## Search for the strain along [1-100] under uniaxial stress that gives MoSe2 (P6_3/mmc) the wanted mean nearest-neighbour distance

For MoSe2 (P6_3/mmc), the strain along [1-100] under uniaxial stress was sought at which the calculated mean nearest-neighbour distance equals 2.5115 Å within 0.0008 Å. All runs used LDA in SIESTA. Only the settings -2.25, -1.5, -0.75 and 0 % were accessible in the calculations.

The first run, at 0 %, gives 2.5281 Å. Because stretching a crystal usually moves its atoms apart, a result that is too high points to -1.5 % as the next setting. That run gives 2.5171 Å.

Joining the last two runs by a straight line gives an estimate of about -2.26 %, and the closest setting that can be used, -2.25 %, gives 2.5117 Å. Since this is within the tolerance, no further runs are needed, and the search is complete after three runs.

In the table that follows, each run mentioned above appears in the order in which it was performed.

| strain (%) | mean nearest-neighbour distance (Å) |
|---|---|
| 0 | 2.5281 |
| -1.5 | 2.5171 |
| -2.25 | 2.5117 |